# Finding the biaxial strain in the (010) plane that gives Ga3InSb2As2 (Amm2) a target density

At what biaxial strain in the (010) plane does Ga3InSb2As2 (Amm2) reach a density of 5.02 g/cm³, within 0.02 g/cm³? I worked it out with PET-OMat-S calculations in UPET 0.3.1. For this I'm restricted to runs at 0, +1.5, +3 and +4.5 %.

First I tried 0 %. That gives 5.24 g/cm³. The result so far is too high, and stretching a crystal usually lowers its density. That points to +1.5 %, and the run there gave 5.13 g/cm³. Linearly, the last two runs point to about +3.0 %. I used +3 %, the nearest available setting, which comes out at 5.02 g/cm³. That is within the tolerance, so I stopped there.